The target is a band gap of 1.58 eV ± 0.01 eV for Y2CdSe4 (spinel). The shear strain between [110] and [001] is varied and each setting is evaluated with GLLB-SC in GPAW. Crystal structures were relaxed beforehand with r2SCAN. Calculations are available only at the following settings: 0, +0.75, +1.5 and +2.25 %.

The first run, at 0 %, gives 1.67 eV.

With the first result, obtained at the end of the range, exceeding the target, the remaining candidates all lie on one side. +1.5 % follows and yields 1.61 eV.

Taking the last two results as linear gives about +2.25 % for the target. The nearest available setting is +2.25 %, with 1.58 eV.

The target of 1.58 eV is thus reached within tolerance after three runs.